The question is which of these 8 crystals that contain silicon has a minimum direct gap of 3.004 eV, within 0.200 eV. The minimum direct gap is calculated with WC in GPAW, one candidate at a time. All geometries come from an earlier relaxation with PBE.

The table below gives the known mean atomic mass of each candidate.

| candidate | mean atomic mass (u) |
|---|---|
| ZrSiC2 (P6_3mc) | 35.83 |
| SiGeO4 (P2_1) | 27.45 |
| SiCO4 (F222) | 17.35 |
| Si2GeO6 (C2) | 24.98 |
| Si3Ge3N8 (Pm) | 29.59 |
| BaSc2Si2 (P4mm) | 56.68 |
| SiGe4 (C2/m) | 63.72 |
| SiGeO4 (P-42_1m) | 27.45 |

Earlier results for crystals that contain silicon show that those with a higher mean atomic mass mostly have a smaller minimum direct gap. That guides the choice of the next candidate.

The search begins with SiCO4, which gives 6.287 eV. To bring the value down, the next candidate has a higher mean atomic mass: ZrSiC2 (35.83 u). The result is 0.641 eV. The result is below the target, so I moved to a crystal with a lower mean atomic mass, namely Si2GeO6 at 24.98 u. It gives 4.743 eV. Linearly, the last two results point to a mean atomic mass near 29.58 u. The next candidate is Si3Ge3N8, whose mean atomic mass of 29.59 u is nearest, and it gives 3.117 eV. The value is acceptably close to 3.004 eV, which makes this crystal the answer.